Searching over biaxial strain in the (001) plane for a target mean nearest-neighbour distance in Hf2SiSnO8 (I-4m2)

For Hf2SiSnO8 (I-4m2) I wanted the biaxial strain in the (001) plane at which the mean nearest-neighbour distance reaches 1.8583 Å, within 0.0008 Å. I searched for it with SevenNet-l3i5 calculations in SevenNet. The available settings are 0, +1, +2 and +3 %. No runs are possible between or beyond these values.

At 0 %, the first run gave 1.8564 Å.
The current value is too low. Stretching a crystal usually moves its atoms apart, so I chose +1 % as the next setting. It gave 1.8606 Å.
No setting met the tolerance. The target of 1.8583 Å lies between the results for 0 % and +1 %, which are neighbouring settings, but neither result is close enough. The closer of the two is 0 %, at 1.8564 Å. A straight line between the two results reaches the target at about +0.5 %.